Sought here is a crystal among 10 crystals of three elements with a minimum direct gap of 2.7 eV, within 0.2 eV. Values come from HSE06 in VASP, one candidate at a time. Relaxation of the structures had been done with r2SCAN ahead of these runs.

Listed below: the known mean atomic mass of all candidates.

| candidate | structure | mean atomic mass (u) |
|---|---|---|
| GeSn3O8 | Pmmm | 46 |
| Al5BN6 | P3m1 | 19 |
| BeSnP2 | I-42d | 47 |
| LaYO3 | P3m1 | 55 |
| LaAlO3 | cubic perovskite | 43 |
| YTaO4 | P-4m2 | 56 |
| In5BN6 | P3m1 | 56 |
| ScInN2 | P3m1 | 47 |
| Cs2PtI6 | Fm-3m | 136 |
| Rb3AuGe4 | Pmmn | 93 |

Among crystals of three elements, earlier results show that a higher mean atomic mass mostly goes with a smaller minimum direct gap, and the choice follows this.

First up: ScInN2, with a minimum direct gap of 1.8 eV. With the value too low, Al5BN6 is tried next for its lower mean atomic mass of 19 u. Result: 5.5 eV. Linear estimate: a mean atomic mass near 40 u. The closest remaining candidate is LaAlO3 at 43 u, which yields 5.0 eV. Since the result exceeds the target, GeSn3O8 follows, with a higher mean atomic mass of 46 u, and yields 2.7 eV. With a result matching 2.7 eV, this crystal is the one looked for. It took four runs.